Search over share of Pd replaced by Au for a chosen lattice parameter b of CaPd2Si2 (Fmmm)

Question: at which share of Pd replaced by Au does the lattice parameter b of CaPd2Si2 (Fmmm) reach 6.191 Å, within 0.010 Å? I answer it with PBE calculations in CP2K. The settings available to me are 0, 25, 50, 75 and 100 %, and no others.

Run 1, at 25 %, gives 6.049 Å. Too low. With a single run I cannot tell the direction, so I make a second run at 50 %, which gives 6.090 Å. Closer, but not there yet. I go on to 75 %, which gives 6.138 Å. The value moved toward the target without reaching it, so I continue to 100 % and get 6.184 Å. The result matches the target of 6.191 Å closely enough, so I end the search.